How to screen crystals that contain lithium for a target minimum direct gap

This search goes through 14 crystals that contain lithium to find one with a minimum direct gap of 1.237 eV, within 0.200 eV. The minimum direct gap is calculated with HSE06 in VASP 6.6.1, one candidate at a time. For the geometry, the structures were taken as relaxed earlier with PBE.

The following table shows the mean atomic mass of each candidate, known in advance.

| candidate | mean atomic mass (u) |
|---|---|
| Cs2LiInBr6 (Fm-3m) | 86.7 |
| Li2NbVO6 (R3) | 25.4 |
| CaLi3MnAs3 (R-3) | 42.6 |
| LiCu2SbI6 (P4/m) | 101.7 |
| Li2TiO3 (C2/c) | 18.3 |
| Cs2LiSbBr6 (Amm2) | 87.4 |
| Li2MgI4 (P-42m) | 78.0 |
| Li2ZrTeO6 (R3) | 32.9 |
| Li3LaSbP (P3m1) | 52.1 |
| Li2NbVO6 (Amm2) | 25.4 |
| Li2AlGaGe2 (R3m) | 42.6 |
| Li2TaNbO6 (Amm2) | 38.4 |
| LiTaS2 (P6_3/mmc) | 63.0 |
| Na2LiSbI6 (P4/m) | 93.6 |

Among crystals that contain lithium, those with a higher mean atomic mass have mostly shown a smaller minimum direct gap in earlier results. That rule guides the choice here. To start, we calculate Li2NbVO6 (R3) and obtain 4.076 eV. Because the result is too high, we choose LiTaS2, whose mean atomic mass of 63.0 u is higher. Its result is 1.258 eV. This crystal matches the target, which ends the search after two runs.